Searching crystals that contain magnesium for a crystal of given mean nearest-neighbour distance

Among 10 crystals that contain magnesium, find one with a mean nearest-neighbour distance of 2.01 Å (tolerance 0.04 Å). Calculations: PBE in GPAW 26.7.0, one candidate per run.

The mean atomic mass is already known for each candidate:

| candidate | mean atomic mass (u) |
|---|---|
| Li2MgGa (P6_3/mmc) | 27.0 |
| K2MgF4 (I4/mmm) | 25.5 |
| LiMgH3 (R3c) | 6.9 |
| Mg3HgF8 (C2/m) | 35.5 |
| MgB2 (P6/mmm) | 15.3 |
| MgPbTeSe (R3m) | 109.5 |
| Mg3ZnCdO5 (P2/m) | 33.1 |
| MgZnTe2 (R-3m) | 86.2 |
| Li2MgPb (P6_3/mmc) | 61.3 |
| Ca3MgS4 (Pm-3m) | 34.1 |

For crystals that contain magnesium, previous calculations show mean atomic mass and mean nearest-neighbour distance mostly rising together: a higher mean atomic mass, a larger mean nearest-neighbour distance. The choice follows from that.

Starting with Ca3MgS4: 2.81 Å. Above the target. A lower mean atomic mass is tried with LiMgH3 (6.9 u), which gives 1.92 Å. A straight line through the last two results puts the target at a mean atomic mass of about 9.7 u. Closest among those left is MgB2 (15.3 u), which gives 2.02 Å. So this one matches 2.01 Å, and the search ends here.